The following question is considered: at which pressure is a product of resistivity and mean free path of 19.6 ×10⁻¹⁶ Ω m² obtained for TiTe2 (CdI2 type), within 0.1 ×10⁻¹⁶ Ω m²? It is answered by calculations with PBE+D3(BJ) in VASP. The settings open to calculation are restricted to 0, 1, 2 and 4 GPa.

A value of 18.9 ×10⁻¹⁶ Ω m² results from the first run, at 2 GPa.

This value is too low. Since a single run does not show in which direction to proceed, a second run is made at 1 GPa. It gives 19.5 ×10⁻¹⁶ Ω m². Since this falls within the tolerance, the search is complete, two runs having been made.